For Zn3HgS4 (P3m1), the thickness of a film with (11-20) faces is sought at which the band gap comes to 2.223 eV within 0.030 eV. The runs use r2SCAN+rVV10 in the unnamed code. All structures come from an earlier relaxation with HSE06. Calculations are available only at the following settings: 3.9, 5.8, 7.7 and 9.6 Å.

The run at 9.6 Å comes first and gives 2.006 eV.

Since the first run sat at the edge of the available settings and fell short, the next run uses 7.7 Å from the remaining side. The result is 2.232 eV.

The target of 2.223 eV is thus met within the tolerance, and the search stops here.